Task: find the share of S replaced by Se at which LiGaS2 (I-42d) has a lattice parameter c of 10.4251 Å, give or take 0.0300 Å. Each run uses r2SCAN in the unnamed plane-wave code. The available settings are 0, 25, 50, 75 and 100 %. No others can be run.

To begin, we take 100 %. This yields 10.8320 Å. Starting at an extreme setting gave a value that was too high. Only one direction is now open. The next run uses 75 % and returns 10.6860 Å. From the last two runs, a linear estimate gives roughly 30 %. The closest setting we can use is 25 %. There the value is 10.4073 Å. The target is met, so the search finishes.

The table below lists every run described above, in the order in which they were made.

```
share replaced (%),c (Å)
100,10.8320
75,10.6860
25,10.4073
```